**Matching a minimum direct gap specification within crystals of four elements**

Question: which of 16 crystals of four elements has a minimum direct gap of 1.53 eV, within 0.10 eV? The minimum direct gap is calculated for one candidate at a time with HSE06 in VASP. The crystal structures had been relaxed with PBEsol before these calculations. The mean atomic mass of every candidate is already known and is listed below.

| candidate | structure | mean atomic mass (u) |
|---|---|---|
| Mg2HfTiO6 | P4/mmm | 37 |
| NaTi2BiO6 | Fm-3m | 42 |
| MgCdTeS | R3m | 74 |
| MgAg2SnS4 | I-4 | 61 |
| Mg2Cd4Se3S3 | P3m1 | 69 |
| YScAlN3 | Imm2 | 34 |
| YSc2In3N6 | C2 | 51 |
| TiPbSO2 | Pmm2 | 64 |
| ScInCu2O4 | C2/m | 44 |
| MgTi2GeO6 | R3 | 29 |
| MgZnFeH6 | F-43m | 17 |
| LaScIn2O6 | P-6m2 | 51 |
| Lu2AlGaO6 | R3 | 54 |
| AlGa3SbP3 | P3m1 | 56 |
| AgBiPCl | Pmn2_1 | 96 |
| MgCd4Te3Se2 | I-4m2 | 101 |

Among crystals of four elements, a higher mean atomic mass has mostly gone with a smaller minimum direct gap in earlier results, and the search uses this as a guide.

1. First up is AgBiPCl, at 0.87 eV.
2. Too low. Moving to a lower mean atomic mass, the next candidate is MgCdTeS (74 u), which gives 1.58 eV.

This is the crystal the search was looking for, so it ends here.